### A crystal with a set minimum optical phonon frequency among elemental crystals

Search over 14 elemental crystals. Target minimum optical phonon frequency: 801 cm⁻¹ within 20 cm⁻¹. Each candidate is a separate PET-OMAD-S calculation in UPET. Earlier calculations give the mean nearest-neighbour distance for every candidate. These values are listed here.

```
candidate   mean nearest-neighbour distance (Å)
P (R-3m)                                 2.3031
Ge (Ia-3)                                2.4505
Al (hcp)                                 2.8248
Re (hcp)                                 2.7306
Nb (Fd-3m)                               2.8393
C (Ia-3)                                 1.4556
K (hcp)                                  4.6472
As (R-3m)                                2.5343
Fe (hcp)                                 2.3785
Be (hcp)                                 2.2018
Sn (Ia-3)                                2.8485
Cu (hcp)                                 2.5175
Cs (hcp)                                 5.4641
Ru (hcp)                                 2.6301
```

Guide for this search: among elemental crystals, those with a larger mean nearest-neighbour distance mostly have a lower minimum optical phonon frequency. This comes from earlier results.

First: Be. Result: 466 cm⁻¹. The result is below the target. C has a smaller mean nearest-neighbour distance (1.4556 Å) and is tried next. It gives 813 cm⁻¹. This is the crystal the search was for. The search ends.